# Search among crystals that contain aluminium for a target effective hole mass

An effective hole mass of 0.55 mₑ, within 0.06 mₑ, is looked for among 13 crystals that contain aluminium. Candidates are calculated singly with PBEsol in SIESTA. All structures had been relaxed beforehand, with PBE. From earlier calculations, the following values of band gap are available for the candidates:

```
candidate          structure  band gap (eV)
Sc2AlN3                 C2/c            0.5
YAl4N5                  R-3m            0.3
Al6Sb2As3P                Cm            1.1
AlGaSbP           I2_12_12_1            0.4
LaScAl2O6              P-3m1            3.4
ScAlInN3              P2_1/m            1.6
Al3InP4                 P3m1            1.4
ScAlO3      cubic perovskite            1.4
Al3In3WO12                R3            2.5
Al3GaPN3              P6_3mc            1.0
AlGa2InP4                 Cm            1.2
Al5GaN6                   R3            3.7
Sc2AlN3                 C2/m            0.4
```

Previous calculations on crystals that contain aluminium mostly show a larger effective hole mass for those with a larger band gap. The search was guided accordingly. For Sc2AlN3 (C2/m), the first candidate, an effective hole mass of 0.44 mₑ is calculated. Too low a value is found, so the search moves to a larger band gap. For Sc2AlN3 (C2/c), with 0.5 eV, 0.40 mₑ is obtained. For Sc2AlN3 (C2/c), the value moved away from the target, contrary to the rule of thumb. The band gap is therefore not the only factor, and the search goes on. With the result below the target, Al3GaPN3 is calculated next, as its band gap of 1.0 eV is larger. This yields 0.55 mₑ. This crystal is therefore the one that was sought, and the search ends after three runs.